# A target maximum zone-centre phonon frequency without LO shift among crystals that contain bismuth

The aim was to find, among 12 crystals that contain bismuth, one whose maximum zone-centre phonon frequency without LO shift is 645.08 cm⁻¹ to within 20.00 cm⁻¹, calculating candidates one after another with MACE-MPA-0 in MACE.

For each candidate the bulk modulus is already known from earlier calculations:

```
candidate            bulk modulus (GPa)
Ga3InBi4 (Cm)                     37.99
RbRu2BiO6 (P4/mmm)               160.71
Ca2Mg4Bi3As (Cm)                  37.54
GaCu2BiO4 (P-3m1)                102.46
LaAgBiSb (P4/nmm)                 60.39
MgZrBi2 (R-3m)                    50.89
InAg5BiO6 (P312)                  78.63
ZnPbBi2O6 (R3)                    78.70
Ni4Bi3Sb (P-6m2)                  91.68
ZrZn4Bi2P2 (P4/mmm)               59.65
GeBiSbTe4 (R3m)                   38.93
K2NbBiO6 (R3)                     58.29
```

The choice is guided by earlier results for crystals that contain bismuth, in which a higher bulk modulus mostly came with a higher maximum zone-centre phonon frequency without LO shift. Starting with ZnPbBi2O6, we obtain 542.50 cm⁻¹. This is too low, so we turned to a crystal with a higher bulk modulus: Ni4Bi3Sb, whose bulk modulus is 91.68 GPa, gives 207.85 cm⁻¹. The outcome for Ni4Bi3Sb runs against the rule of thumb, showing that the bulk modulus does not account for everything. The search continued. Since the result is too low, we chose RbRu2BiO6, whose bulk modulus is higher at 160.71 GPa, and obtained 700.22 cm⁻¹. The value is above the target, and the next candidate therefore has a lower bulk modulus. For GaCu2BiO4, with 102.46 GPa, the result is 627.90 cm⁻¹. That is close enough to the target, 645.08 cm⁻¹, and the search ends with this crystal after four runs.